Among 16 crystals that contain scandium, a crystal with an effective hole mass of 0.556 mₑ within 0.070 mₑ is sought. The candidates are calculated one after another with PBEsol in GPAW. The calculations were carried out on structures that had already been relaxed with PBE. Values of the band gap are available from earlier calculations for all candidates and are collected in the table below.

\begin{tabular}{lrr}
\hline
candidate & structure & band gap (eV) \\
\hline
La3ScCo4Te4 & P-43m & 0.41 \\
MgSc4ZnO8 & F-43m & 3.46 \\
YSc2GaN4 & P4mm & 0.31 \\
Sc2SeO2 & I4/mmm & 1.13 \\
ScGa2InO6 & P-3m1 & 1.86 \\
ScGa3O6 & R3 & 2.99 \\
Sc2BiSbTe4Se2 & Pm & 0.37 \\
YScAl2N4 & Pmm2 & 0.75 \\
ScAl2Ga2N5 & P1 & 1.84 \\
ScBBi2O6 & R3 & 2.86 \\
Y2ScInN4 & Pmmm & 0.60 \\
ScAl2Ga2N5 & P-1 & 2.09 \\
ScAl2BiO6 & R3 & 2.90 \\
Sc2ZnO4 & spinel & 2.90 \\
ScBiSb2Te4Se2 & Pm & 0.70 \\
ScAlO3 & R3c & 4.63 \\
\hline
\end{tabular}

In earlier results for crystals that contain scandium, crystals with a larger band gap were mostly found to have a larger effective hole mass, and this was taken into account in choosing the next candidate. The first crystal examined is ScGa3O6, and its effective hole mass is 2.164 mₑ. The value is too high, and Sc2BiSbTe4Se2, having a smaller band gap of 0.37 eV, is therefore examined. It gives 0.291 mₑ. A straight-line estimate through the latest two results gives a band gap of about 0.74 eV. Of the candidates not yet calculated, YScAl2N4 lies nearest, at 0.75 eV, and yields 0.419 mₑ. A linear estimate from the two most recent results suggests a band gap of roughly 1.16 eV. The closest candidate left is Sc2SeO2, at 1.13 eV, which yields 0.483 mₑ. The last two results, joined by a straight line, indicate a band gap of approximately 1.56 eV. The candidate closest to this, ScAl2Ga2N5 (P1) (1.84 eV), gives 0.554 mₑ. This crystal meets the target within the tolerance and is thus the one being looked for.